# Share of Se replaced by S as a control on the lattice parameter c of Ga2TeSe (P-6m2)

Calculations with PBE+D3(BJ) in VASP are used to determine the share of Se replaced by S at which Ga2TeSe (P-6m2) has a lattice parameter c of 16.0686 Å, to within 0.0100 Å. It should be kept in mind that the calculations were restricted to 0, 25, 50, 75 and 100 %.

A first calculation at 25 % gives a value of 16.1871 Å. This is too high, and a single run does not show which way to go, so a second run is made at 75 %. It gives 16.0454 Å. Because the target falls between the results at 25 % and 75 %, the next choice is 50 %, lying in between, which returns 16.1078 Å. The settings 50 % and 75 % are neighbours in the available range, and the target of 16.0686 Å lies between their results, yet neither result falls within the tolerance. The closest is 75 %, with 16.0454 Å. A straight line between the two results would reach the target at about 66 %.